## Matching a required volume per atom within a set of crystals that contain barium

We now seek, among 15 crystals that contain barium, a crystal with a volume per atom of 24.084 Å³, allowing 0.600 Å³. The volume per atom is obtained with PBEsol in GPAW 26.7.0 for one candidate after another.

The following table lists the known mean atomic mass of every candidate.

```
candidate   structure  mean atomic mass (u)
Ba2CdTeS6        I4/m                  70.7
BaTiAg2Se4       I222                  89.6
BaSrMnWO6       F-43m                  56.0
BaTiB2O6          R-3                  30.3
Ba2TaSbO6      P4/mmm                  67.3
BaSrP4O12        P2/m                  30.0
BaSrTiPbO6         Cm                  57.6
BaZrB2O6          R-3                  34.6
BaSnO3           Imma                  60.8
BaAl2SnO6         R32                  40.6
Ba3Si4       P4_2/mnm                  74.9
BaCaAu2Si2       Pmm2                 104.6
Ba2CaOsO6       Fm-3m                  60.1
BaLi2S2         P-3m1                  43.1
BaGaAu4        P6/mmm                 165.8
```

Within crystals that contain barium, earlier results show a higher mean atomic mass mostly paired with a larger volume per atom, and this is what guides the choice here.

Starting with BaLi2S2, we find a volume per atom of 22.277 Å³. To bring the value up, we move to a higher mean atomic mass and take BaSrTiPbO6, at 57.6 u. The calculation gives 13.617 Å³. Against expectation, BaSrTiPbO6 ends up further from the target. The mean atomic mass is a guide, not a law, and the search continues. Since the value is too low, the next candidate is BaCaAu2Si2, with a higher mean atomic mass of 104.6 u. Its result is 24.327 Å³. Its result lies within the tolerance of the target, so this is the crystal sought, found after three runs.